Search among crystals of space group R-3m for a specified mean nearest-neighbour distance

The aim is to find which of 10 crystals of space group R-3m has a mean nearest-neighbour distance of 2.21 Å, to within 0.03 Å. The mean nearest-neighbour distance is calculated for one candidate at a time with PBE in SIESTA 5.4.2.

The mean atomic mass is already known for every candidate and is listed below.

```
candidate   mean atomic mass (u)
Zr2TeS3                     67.7
CuMo3                       87.8
In6AgAu                    124.2
Cs4TiSnI12                 123.4
Cu2SbBr                     82.2
GaPb                       138.5
HfTi6C7                     39.3
K2NaAu3Sb2                 117.0
La2AgAu4Sn                 161.5
AlPb                       117.1
```

In earlier work on crystals of space group R-3m, those with a higher mean atomic mass were mostly found to have a larger mean nearest-neighbour distance. Candidates are picked with this in mind.

A first calculation, for Cs4TiSnI12, returns 3.15 Å. With the value above the target, a candidate with a lower mean atomic mass is needed, and HfTi6C7 (39.3 u) gives 2.19 Å. With this the search is complete after two runs: this is the crystal required.